Target: an ionisation energy of 3.645 eV ± 0.100 eV, among 12 films that contain nitrogen. Each ionisation energy is calculated individually with r2SCAN in the unnamed code. The table lists the band gap of each candidate, taken from earlier calculations.

| candidate | crystal structure | film | band gap (eV) |
|---|---|---|---|
| ScAlN2(110) | P4/mmm | 8.6 Å | 1.836 |
| YSc2InN4(100) | I-4m2 | 9.3 Å | 1.336 |
| Si3As3N(0001) | P6_3/m | 5.7 Å | 1.210 |
| Y2ScInN4(100) | I-4m2 | 4.8 Å | 1.414 |
| ZrZnN2(11-20) | P3m1 | 8.2 Å | 2.485 |
| Mg3N2(10-10) | P6_3/mmc | 9.0 Å | 0.629 |
| AlGa2N3(100) | Imm2 | 7.9 Å | 2.198 |
| Y2Sc3AlN6(010) | C2/m | 9.7 Å | 1.057 |
| NaLi2Sc3N3Cl3(010) | Cm | 5.0 Å | 2.500 |
| Al5GaN6(10-10) | – | 9 Å, Al at the surface | 3.350 |
| Li5NCl2(11-20) | R-3m | 9.0 Å | 2.052 |
| Hf2N2O(100) | C2/m | 17.8 Å | 2.366 |

Among films that contain nitrogen, a larger band gap has mostly gone with a higher ionisation energy in earlier results. The search uses this to pick candidates. For Y2Sc3AlN6(010), the first candidate, the calculated ionisation energy is 2.839 eV. Since the value is too low, we choose ScAlN2(110), whose band gap is larger at 1.836 eV. The result is 3.731 eV. With this result, the sought crystal is found and the search is complete.